We ask at which uniaxial strain along z the pressure of BN (zinc blende) reaches -11.2 GPa, within 0.7 GPa, and answer with LDA calculations in the unnamed plane-wave code. We restrict the search to -3, -2.5, -2, -1, -0.5, +0.5, +1, +1.5, +2.5 and +3 %, since these are the only settings at which a run is possible.

A first calculation at +0.5 % gives -2.0 GPa.

So far the result is too high. We know that stretching a crystal lowers the pressure in it. This points us to +2.5 %, and the run there gives -9.5 GPa.

The last two runs, joined by a straight line, put the target at about +2.95 %. We take +3 % as the nearest setting and find -11.3 GPa.

We are now within the tolerance, so no further run is needed. The search takes three runs in total.